To find the share of Ir replaced by Fe that gives Ni4Ir5 (I4/mmm) a lattice parameter c of 3.5281 Å within 0.0100 Å, I ran MACE-MPA-0 calculations in MACE 0.3.16. The setup allows runs at 0, 40, 60, 80 and 100 % and at no other settings.

Run one, at 0 %: 3.8066 Å. With the first run at the limit of the range giving a value that was too high, every remaining setting lies on one side of it. Next in line was 40 %, which gave 3.7068 Å. The last step went the right way but not far enough, so the next run is at 80 %, further on. It gives 3.5859 Å. From a straight line through the last two points, the target falls at about 99 %. At 100 %, the nearest setting, the result is 3.5316 Å. That is within the tolerance of the target, so the search ends here.